# Biaxial strain in its plane and the band gap of PbSe (single layer)

Goal: find the biaxial strain in its plane at which the band gap of PbSe (single layer) reaches 1.36 eV, within 0.01 eV. Calculations with PBE in GPAW are used to answer this. Runs can be done at -1.2, 0, +1.2 and +2.4 % only.

The search starts at 0 %, which gives 1.25 eV. That is too low, and one run does not show which way to move, so a second run goes at −1.2 %. It gives 1.19 eV. The target should fall at about +2.2 %, going by a straight line through the last two runs. +2.4 % is the nearest available choice and gives 1.36 eV. Close enough to 1.36 eV. Done after three runs.